The mean nearest-neighbour distance of WSeS (single layer) depends on the biaxial strain in its plane. We look for the biaxial strain in its plane at which it equals 2.4590 Å, within 0.0010 Å. All runs use PBE in GPAW 26.7.0. The allowed settings are -2, -1, 0, +1 and +2 %, and no others.

We begin at +1 %. The result is 2.4718 Å.
The value so far is too high. We know that stretching a crystal usually moves its atoms apart. This tells us which side to search. The next setting is -1 %, and it gives 2.4585 Å.
This lies within the tolerance, so we are done.